We have 10 crystals of three elements and want the one with an effective hole mass of 0.305 mₑ, allowing 0.050 mₑ. The effective hole mass is calculated with PBEsol+D3(BJ)-ATM in the unnamed plane-wave code for one candidate at a time.

Earlier calculations give the band gap of each candidate, listed in the table below.

| candidate | band gap (eV) |
|---|---|
| GeSiC2 (P-6m2) | 1.205 |
| SiCO4 (Cmmm) | 2.313 |
| ZrTiO4 (I-4m2) | 2.256 |
| Al2AsP (P3m1) | 1.478 |
| GaInS2 (P-6m2) | 1.062 |
| YAlO3 (Imma) | 4.360 |
| YAlO3 (cubic perovskite) | 2.830 |
| CaMg2Sb2 (P-3m1) | 0.620 |
| CaMg2Bi2 (P-3m1) | 0.588 |
| Al3AsP2 (P3m1) | 1.179 |

We pick candidates with one trend in mind. In earlier results for crystals of three elements, a larger band gap mostly came with a larger effective hole mass.

1. We start with YAlO3 (cubic perovskite). Its effective hole mass is 0.722 mₑ.
2. Too high. Next is ZrTiO4, whose band gap is smaller, at 2.256 eV. Its result is 2.554 mₑ.
3. The result for ZrTiO4 is further off, although the rule of thumb said otherwise. This shows that the band gap does not tell the whole story. We go on. Since we are above the target, we move to a smaller band gap and try CaMg2Bi2, with a band gap of 0.588 eV. This gives 0.115 mₑ.
4. Fitting a straight line through the last two results, the target lies near a band gap of 0.718 eV. So we try CaMg2Sb2, with a band gap of 0.620 eV, and obtain 0.208 mₑ.
5. Too low. Next is GaInS2, whose band gap is larger, at 1.062 eV. Its result is 0.315 mₑ.

That meets the target of 0.305 mₑ within the tolerance, so this is the crystal we wanted.